Which of 11 crystals that contain germanium has an effective electron mass of 0.30 mₑ within 0.03 mₑ? Effective electron mass is calculated one candidate at a time with PBEsol in GPAW 26.7.0.

From previous calculations, the candidates have the following band gaps:

| candidate | band gap (eV) |
|---|---|
| Si2GeSnO8 (C2/m) | 2.5 |
| ZrGe3O8 (C2/m) | 1.9 |
| Rb2Ge2Br3Cl3 (P-4m2) | 0.3 |
| Na2MgGeO4 (Pmm2) | 0.3 |
| MgZn2CdGe2O8 (Imm2) | 1.2 |
| ZrSiGeSnO8 (P1) | 3.3 |
| Mg2TiGeO6 (R3) | 3.3 |
| Sr3GeTe (P3m1) | 0.4 |
| Cs2GeF6 (Fm-3m) | 6.2 |
| Hf2GeSnO8 (Immm) | 1.9 |
| Cd4SiGe3As4P4 (P1) | 0.5 |

Previous results for crystals that contain germanium mostly pair a larger band gap with a larger effective electron mass, and candidates are chosen accordingly.

First candidate: Rb2Ge2Br3Cl3, 0.08 mₑ. Since the result falls short, the next pick has a larger band gap: MgZn2CdGe2O8 at 1.2 eV, yielding 0.24 mₑ. Below the target, so a larger band gap is tried next. ZrGe3O8, at 1.9 eV, gives 0.30 mₑ. Match found after three runs: this crystal meets 0.30 mₑ within tolerance.